Finding a target formation energy among crystals of space group Pmmn

I am searching 15 crystals of space group Pmmn for a formation energy of -1.76 eV/atom, within 0.10 eV/atom, calculating one candidate at a time with MACE-MPA-0 in MACE 0.3.16.

I collected the mean nearest-neighbour distance of the candidates from earlier calculations:

| candidate | mean nearest-neighbour distance (Å) |
|---|---|
| Zr2HfN3 | 2.267 |
| ZrNbC2 | 2.275 |
| Rb3AuGe4 | 2.933 |
| PtIr | 2.707 |
| CaMgO2 | 2.195 |
| CoNiSi4 | 2.315 |
| TiSiGe2O8 | 1.846 |
| ZrHfO4 | 2.074 |
| Hg2SeS | 2.800 |
| MgTi2O5 | 1.872 |
| BaLi2Si | 2.875 |
| LiNb2O5 | 1.939 |
| ZrTiN2 | 2.167 |
| Zr2SiC | 2.371 |
| NbNi2Ge | 2.477 |

For crystals of space group Pmmn, earlier results suggest that when the mean nearest-neighbour distance is larger, the formation energy is mostly higher as well. That guides my next pick.

1. Candidate 1 is NbNi2Ge. Result: -0.35 eV/atom.
2. Too high. I moved to ZrHfO4, whose mean nearest-neighbour distance is smaller (2.074 Å), and got -3.59 eV/atom.
3. Linear estimate: mean nearest-neighbour distance about 2.302 Å. Nearest remaining: CoNiSi4, 2.315 Å. Result: -0.45 eV/atom.
4. A straight line through the last two results puts the target at a mean nearest-neighbour distance of about 2.214 Å. Among those left, CaMgO2 comes nearest (2.195 Å), and it gives -2.89 eV/atom.
5. The last two results point, along a straight line, to a mean nearest-neighbour distance near 2.251 Å. I ran Zr2HfN3, whose mean nearest-neighbour distance is 2.267 Å, and got -1.77 eV/atom.

Good enough: this crystal meets the target, and it took five runs.